### The biaxial strain in the (0001) plane needed for a set band gap of B6PN5 (R3)

Search over biaxial strain in the (0001) plane for B6PN5 (R3), target band gap 3.62 eV within 0.03 eV, using revPBE in Quantum ESPRESSO. Geometries come from an earlier relaxation with PBEsol. Only -3.6, -2.4, -1.2 and 0 % are available as settings.

At 0 % the result is 3.72 eV.

Value too high at the extreme setting of the first run. That leaves settings on one side only. Next: −1.2 %, giving 3.56 eV. Between −1.2 % and 0 % the result crosses the target of 3.62 eV, but both miss the tolerance, and there is no setting between them. Best result: 3.56 eV, for −1.2 %. A straight line between the two reaches the target near −0.8 %.